## Finding the pressure that gives CoRuSi4 (R-3m) a target lattice parameter c

The question addressed here is what pressure gives CoRuSi4 (R-3m) a lattice parameter c of 20.2108 Å, to within 0.0100 Å. Each step is a calculation with PBEsol, carried out in VASP. The available settings are limited to 0, 2, 4 and 8 GPa.

The first run, at 2 GPa, gives 20.1465 Å.

It is known that pressure usually shortens the lattice parameters. As the value at this point was too low, 0 GPa was chosen next and returned 20.2147 Å.

This meets the target within the tolerance, and the search finished after two runs.